The aim is a mean nearest-neighbour distance of 2.8227 Å for La2Al8Ni (P4/mmm), within 0.0010 Å, and the setting to vary is the shear strain between [001] and [110]. Each run is a PBE calculation in SIESTA 5.4.2. My calculations are limited to the following settings: 0, +1.12, +2.25 and +3.38 %.

The first run, at 0 %, gives 2.8321 Å. My first run used a setting at one end of the range, and the value came out too high. That leaves settings on one side only, so I try +1.12 % next, which gives 2.8259 Å.

That moved in the right direction, though not far enough. The next run is at +3.38 %, further on, and gives 2.8107 Å. With the target somewhere between the results at +1.12 % and +3.38 %, I choose +2.25 % next. There I get 2.8188 Å. The target 2.8227 Å lies between the results for +1.12 % and +2.25 %, which are neighbouring settings, but neither is close enough. The nearer of the two is +1.12 %, with 2.8259 Å. A straight line between them would reach the target at about +1.6 %.